The question was at which biaxial strain in the (001) plane the density of AgF (rock salt) reached 6.572 g/cm³, within 0.006 g/cm³. It was answered with PBE calculations in SIESTA. Runs were available for 0, +0.75, +1.5 and +2.25 %, and only for these.

The first run, at 0 %, gave 6.647 g/cm³. +1.5 % was run next and gave 6.571 g/cm³. It lay on the side indicated by physics, since stretching a crystal usually lowers its density and the value so far had been too high. With this the target of 6.572 g/cm³ was met within the tolerance, and the search stopped.